We go through 13 crystals of space group R3m one at a time, computing the mean nearest-neighbour distance with PET-OMat-S in UPET 0.3.1, until one lands within 0.0300 Å of 2.6925 Å. The table below gives the mean atomic mass, known in advance, for each candidate.

```
candidate     mean atomic mass (u)
B5Sb2P3                         39
ScAlGa2N4                       33
AlIn6As3P4                      76
TiCoNi3Si10                     38
GaAuTe2                        130
Zn3Hg2Se2S3                     85
CdGeTeS                         86
In2B3Sb5                        87
NbSi4C5                         27
Ga7As6P                         69
Sc4Al2InN7                      32
Ga2In3As5                       86
Al2In3Bi2As3                   104
```

The choice follows a trend from earlier results: in crystals of space group R3m, the mean atomic mass and mean nearest-neighbour distance mostly rise together, so a higher mean atomic mass points to a larger mean nearest-neighbour distance.

1. First candidate: AlIn6As3P4. Its mean nearest-neighbour distance comes out at 2.5617 Å.
2. That is too low, so we move to a crystal with a higher mean atomic mass: In2B3Sb5, at 87 u. It gives 2.4404 Å.
3. The value for In2B3Sb5 drifts away from the target. The mean atomic mass guides the search only in part, and we proceed. We need a higher value and turn to GaAuTe2, with a higher mean atomic mass of 130 u. It returns 2.6973 Å.

That matches 2.6925 Å, and the search ends with this crystal after three runs.